Which of 12 crystals of space group R3m has a minimum direct gap of 2.254 eV, within 0.070 eV? We calculate the minimum direct gap with G0W0@PBE in VASP, one candidate at a time. Before these calculations, the crystal structures had been relaxed with a different method, PBEsol.

Each candidate's mean atomic mass is known in advance and appears in the table.

```
candidate  mean atomic mass (u)
AgNO3                        34
AgCNO                        37
AgPO3                        37
GaInP2                       62
ZrHfSn2O6                    60
B2SbAs                       55
NaBiTeSe                    110
KNbS3                        46
InGaZnO4                     45
Al5As4P                      47
AgAsO3                       46
AlGaAsP                      51
```

When we look at earlier results for crystals of space group R3m, a higher mean atomic mass tends to go with a smaller minimum direct gap. That gives us a sensible way to choose.

We start with NaBiTeSe. The calculation gives 1.990 eV.

Too low. The next candidate should have a lower mean atomic mass, so we take GaInP2, at 62 u, and get 1.463 eV.

This is a reminder that a rule of thumb can fail: GaInP2 took us further from the target. The mean atomic mass is not the only factor, so we keep searching. To bring the value up toward the target, we try InGaZnO4, with a lower mean atomic mass of 45 u. The result is 2.827 eV.

If the mean atomic mass and the result were linked by a straight line, the target would sit at about 52 u. We choose AlGaAsP, whose mean atomic mass of 51 u is closest, and get 2.265 eV.

This lies within the tolerance, so the search ends with this crystal.